# Screening crystals of space group I-43m for a target elastic constant C44

We go through 9 crystals of space group I-43m one at a time, computing the elastic constant C44 with PBEsol in VASP, until one lands within 0.20 GPa of 6.61 GPa.

The table lists the formation energy of every candidate, taken from earlier calculations.

| candidate | formation energy (eV/atom) |
|---|---|
| Na3AsS4 | −0.7711 |
| Na3SbS4 | −0.7750 |
| K3SbTe4 | −0.6193 |
| Na3BiSe4 | −0.6103 |
| Na3PS4 | −0.9027 |
| Na3VSe4 | −0.8652 |
| Na3SbSe4 | −0.7043 |
| Na3PSe4 | −0.7403 |
| Na3SbTe4 | −0.4814 |

Earlier results for crystals of space group I-43m show that those with a higher formation energy mostly have a higher elastic constant C44. This guides the choice of candidates. We start with Na3SbSe4 and get 3.46 GPa. We need a higher value and turn to Na3SbTe4, with a higher formation energy of −0.4814 eV/atom. It returns 6.62 GPa. This crystal is the one the search looks for, so it stops here.